### Search over strain along [010] under uniaxial stress for a chosen minimum direct gap of Si2N2O (Cmc2_1)

This search looks for the strain along [010] under uniaxial stress at which the minimum direct gap of Si2N2O (Cmc2_1) equals 4.92 eV within 0.01 eV. Each run is a PBE calculation in CP2K 2026.2. The workflow only runs at a fixed set of settings, so I can choose among -2.4, -1.2, 0, +1.2 and +2.4 % and no other values.

The run at 0 % comes first and gives 4.95 eV.

That is too high, and one run does not tell me which way to go, so I make a second run at -1.2 %. It gives 4.97 eV.

Since the result moved away from the target, I go the other way, to +2.4 %, and get 4.88 eV.

A straight line through the last two runs reaches the target at about +0.8 %. The nearest available setting is +1.2 %, which gives 4.92 eV.

The value is within the tolerance, which completes the search in four runs.